Finding the strain along [0001] under uniaxial stress that gives Al2AsP (R3m) a chosen density

For Al2AsP (R3m), which strain along [0001] under uniaxial stress gives a density of 2.959 g/cm³, within 0.004 g/cm³? We answer this with calculations in GPAW, using PBE. The choice of settings is limited to -1.5, 0, +1.5 and +3 %, and no further values can be calculated.

A first calculation at 0 % yields 2.988 g/cm³. So far the result is too high. Given that stretching a crystal usually lowers its density, the setting on the side indicated is +3 %, and it yields 2.933 g/cm³.

Drawing a straight line through the last two results, we expect the target at about +1.6 %. The nearest setting we can use is +1.5 %. It gives 2.961 g/cm³. That is close enough to the target to count, and the search ends here.